Using PBE in the unnamed plane-wave code, we looked for the pressure at which the lattice parameter a of WN (WC type) equals 2.8442 Å to within 0.0020 Å. Runs are only possible at the following settings: 0, 4, 8 and 16 GPa.

Starting from 0 GPa, the result is 2.8665 Å.

Our current value is too high. Physics points the way here: pressure usually shortens the lattice parameters. Following that, we moved to 4 GPa and obtained 2.8556 Å.

The linear estimate from the last two runs is about 8.2 GPa. The closest setting we can use is 8 GPa, which yields 2.8452 Å.

The result is within the tolerance, which completes the search after three runs.